We sought to identify which of 11 crystals of space group Cmmm has a maximum zone-centre phonon frequency without LO shift of 422.9 cm⁻¹, to within 10.0 cm⁻¹, by calculating the maximum zone-centre phonon frequency without LO shift of one candidate at a time with PBE+D3(BJ) in VASP 6.6.1.

Values of mean nearest-neighbour distance for each candidate, taken from earlier calculations, are listed below.

\begin{tabular}{lr}
\hline
candidate & mean nearest-neighbour distance (Å) \\
\hline
TaPF8 & 1.847 \\
SiCO4 & 1.625 \\
LiInBr4 & 2.665 \\
TiBr2F2 & 2.134 \\
AlAuBr4 & 2.551 \\
AlCuBr4 & 2.515 \\
LiGaBr4 & 2.547 \\
HfI2F2 & 2.334 \\
LiScBr4 & 2.630 \\
LiAlBr4 & 2.507 \\
AlCuF4 & 1.876 \\
\hline
\end{tabular}

Among crystals of space group Cmmm, earlier results show that a larger mean nearest-neighbour distance generally goes with a lower maximum zone-centre phonon frequency without LO shift. This trend guided the choice of candidates. The search started with LiScBr4, yielding 302.6 cm⁻¹. The result lies below the target. The next candidate, LiAlBr4, has a smaller mean nearest-neighbour distance (2.507 Å) and gave 356.3 cm⁻¹. Linear estimation from the two most recent results points to a mean nearest-neighbour distance of about 2.354 Å. Among the remaining crystals, HfI2F2, with 2.334 Å, is closest and gave 426.4 cm⁻¹. This crystal thus satisfies the target of 422.9 cm⁻¹ and concludes the search.